**Which of the crystals that contain aluminium has the wanted elastic constant C13?**

Using r2SCAN in VASP, we calculate the elastic constant C13 of 15 crystals that contain aluminium one at a time until one comes to 25 GPa, within 4 GPa.

Before starting, we gather the formation energies of the candidates from earlier calculations, as shown in the table below.

```
candidate    structure  formation energy (eV/atom)
Al4SbAs2P         P3m1                       -0.51
Al4GaSb2As3      I-4m2                       -0.44
AlAgTe2          I-42d                       -0.44
AlTlAsP           P3m1                       -0.23
Al4Co2RhRu      I4/mmm                       -0.77
VAl3            I4/mmm                       -0.35
Ti3AlC2       P6_3/mmc                       -0.93
AlGaInSb3         P3m1                       -0.22
ScAlGaN3          P3m1                       -1.24
Al6SbAs5          P3m1                       -0.54
AlGaInSb3       P6_3mc                       -0.21
AlB2            P6/mmm                       -0.05
Sc2Al4FeGe2     I4/mmm                       -0.54
Al4SeCN2         I-42m                       -0.92
Al3As2P          I-4m2                       -0.66
```

Previous results for crystals that contain aluminium point to a simple trend, in which those with a higher formation energy mostly have a lower elastic constant C13. The choice of candidates follows this trend.

The first candidate is Ti3AlC2, and its elastic constant C13 comes out as 71 GPa. The value is too high. Al6SbAs5 has a higher formation energy, namely -0.54 eV/atom, so it comes next, giving 35 GPa. Too high, so we move to a higher formation energy and try Al4GaSb2As3 (-0.44 eV/atom). Its result is 48 GPa. The rule of thumb fails for Al4GaSb2As3, whose result lies further from the target. So the formation energy is not all that counts. We continue. To bring the result down, we choose AlGaInSb3 (P3m1), whose formation energy is higher at -0.22 eV/atom. The calculation gives 27 GPa. The value agrees with the target within the tolerance, and the search is complete after four runs.